Among 8 films with (110) faces that contain nickel, we look for one whose density of states near the Fermi level is 0.99 states/eV per atom, give or take 0.02 states/eV per atom, using WC in SIESTA 5.4.2 to calculate one candidate after another. The following table lists the mean nearest-neighbour distance of the candidates, known from earlier calculations.

| candidate | crystal structure | film | mean nearest-neighbour distance (Å) |
|---|---|---|---|
| MnNi2(110) | – | 8 Å, Ni at the surface | 2.390 |
| Fe2Ni3Ru(110) | – | 10 Å, Ru at the surface | 2.451 |
| MnFeNi(110) | – | 8 Å, Fe at the surface | 2.431 |
| MnFe2Ni3(110) | – | 10 Å, Mn at the surface | 2.450 |
| FeNi(110) | P4/mmm | 3.5 Å | 2.393 |
| AlFe2Ni3(110) | – | 10 Å, Al at the surface | 2.464 |
| ZnNi(110) | P4/mmm | 11.5 Å | 2.448 |
| NiCu(110) | P4/mmm | 7.0 Å | 2.424 |

Earlier results for films with (110) faces that contain nickel show that those with a larger mean nearest-neighbour distance mostly have a lower density of states near the Fermi level. This guides the choice of the next candidate.

For MnNi2(110), the first candidate, the result is 1.14 states/eV per atom.

The value is above the target, so the next choice is FeNi(110), with a larger mean nearest-neighbour distance of 2.393 Å, and it gives 0.98 states/eV per atom.

That matches the target of 0.99 states/eV per atom within the tolerance, so the search ends with this crystal.